**Worked example: searching films that contain phosphorus for a given electron affinity**

Suppose an electron affinity of 3.94 eV is required, within 0.04 eV. Which of 10 films that contain phosphorus provides it? We calculate candidates one at a time, using GPAW 26.7.0 with HSE06@PBE. Structural relaxation was not part of these runs: it had been done before with PBE. For each candidate, the band gap from earlier calculations is listed here.

| candidate | crystal structure | film | band gap (eV) |
|---|---|---|---|
| BaZnPF(100) | P4/nmm | 8.3 Å | 1.953 |
| AlGa2InP4(010) | Cm | 5.9 Å | 1.833 |
| Al4GaAs2P3(100) | Imm2 | 5.9 Å | 1.060 |
| Al4GaAsP4(010) | Cm | 3.9 Å | 2.897 |
| GaIn2AsP2(100) | Imm2 | 8.3 Å | 1.853 |
| AlIn2AsP2(100) | Imm2 | 4.2 Å | 2.588 |
| AlIn3P4(010) | Cm | 10.3 Å | 1.797 |
| Al5As4P(100) | Imm2 | 8.0 Å | 1.932 |
| ZnGeP2(110) | I-42d | 7.8 Å | 1.373 |
| Al3GaAs3P(010) | Cm | 4.0 Å | 2.614 |

Earlier results for films that contain phosphorus show that those with a larger band gap mostly have a smaller electron affinity. This guides the choice of the next candidate.

We begin with BaZnPF(100) and obtain 2.34 eV. To bring the value up, the next candidate has a smaller band gap: Al4GaAs2P3(100) (1.060 eV). It returns 4.86 eV. A straight line through the last two results puts the target at a band gap of about 1.386 eV. Of the remaining candidates, ZnGeP2(110) (1.373 eV) comes nearest and gives 4.42 eV. The last two results, joined by a straight line, point to a band gap of about 1.714 eV. Nearest among those left is AlIn3P4(010) (1.797 eV), which yields 3.94 eV. The search ends with AlIn3P4(010) at 3.94 eV, after four runs.